The aim is to find, among 12 crystals that contain lead, a crystal whose formation energy is -0.6668 eV/atom to within 0.1000 eV/atom. Candidates were calculated one after another using PBE in Quantum ESPRESSO. The following table gives the previously known mean atomic mass for every candidate.

```
candidate	structure	mean atomic mass (u)
Na5Pb2O6	P-31m	48.1
Na2SnPbI6	P4/m	113.3
CuPbPF	P4/mmm	80.2
TiSnPb2O6	R3m	67.7
Ba2PbO4	I4/mmm	78.0
GaPb3	Fm-3m	172.8
BaRu2PbO6	I-42m	64.3
HfTiPb2O6	Imm2	73.7
BaZn4Pb7S12	Pm	93.1
CaTi2PbO6	P4mm	43.9
Al2SnPbO6	P-3m1	47.6
Ti2CdPb	Imma	103.8
```

Within crystals that contain lead, the mean atomic mass and the formation energy have mostly risen together in earlier results, those with a higher mean atomic mass having a higher formation energy. The next candidate is chosen accordingly.

1. The search begins with Ti2CdPb, which gives 0.0541 eV/atom.
2. To lower the result, a candidate with a lower mean atomic mass is needed. HfTiPb2O6, at 73.7 u, gives -2.3911 eV/atom.
3. The last two results define a straight line. It reaches the target at a mean atomic mass of about 94.9 u. Among those left, BaZn4Pb7S12 is closest, at 93.1 u, and gives -0.7149 eV/atom.

Since the value is within the tolerance, this crystal is identified as the one sought, and no further candidates need to be examined.